Which of these 11 crystals of space group I4/mmm that contain tin has a mean nearest-neighbour distance of 2.4994 Å, within 0.0300 Å? We'll check them one by one, using LDA in GPAW.

Here's the mean atomic mass of each candidate. That part is known already.

```json
[
  {"candidate": "Sn3PbTe2Se2", "mean atomic mass (u)": 122.1},
  {"candidate": "AuSn2", "mean atomic mass (u)": 144.8},
  {"candidate": "CuAuSn", "mean atomic mass (u)": 126.4},
  {"candidate": "SnF4", "mean atomic mass (u)": 38.9},
  {"candidate": "NiCuSn", "mean atomic mass (u)": 80.3},
  {"candidate": "SnPb3Te2Se2", "mean atomic mass (u)": 144.2},
  {"candidate": "Sn2Pb2Se3S", "mean atomic mass (u)": 115.1},
  {"candidate": "CuAgSn", "mean atomic mass (u)": 96.7},
  {"candidate": "Ba2SnO4", "mean atomic mass (u)": 65.3},
  {"candidate": "SrAg2Sn2", "mean atomic mass (u)": 108.2},
  {"candidate": "SnPb2TeSe2", "mean atomic mass (u)": 136.4}
]
```

Earlier results on crystals of space group I4/mmm that contain tin tell us something. Mean atomic masses and mean nearest-neighbour distances mostly rise together there. A higher mean atomic mass points to a larger mean nearest-neighbour distance. That guides the search. First candidate: AuSn2. Result: 2.9551 Å. Too high. So next we want a lower mean atomic mass. That's SrAg2Sn2, at 108.2 u. It gives 2.8756 Å. The value is too high, so we move to a lower mean atomic mass. We take NiCuSn (80.3 u) and get 2.4914 Å. That is close enough to 2.4994 Å. We are done after three runs.